# Tuning the lattice parameter a of SnSe (rock salt) by share of Sn replaced by Bi

Goal: the share of Sn replaced by Bi at which the lattice parameter a of SnSe (rock salt) reaches 6.0570 Å, within 0.0020 Å. Calculations use r2SCAN in the unnamed code. The choice is limited to 0, 6.25, 12.5 and 25 %. Runs at other settings are not possible.

At 0 %, the first calculation gives 6.0185 Å. Run one was at an extreme setting. The value was below the target. Only one direction is left to search. 6.25 % was tried next. Result: 6.0275 Å.

A straight line through the last two runs reaches the target at about 26.7 %. The nearest available setting is 25 %. It gives 6.0569 Å. This is within the tolerance. The search ends here.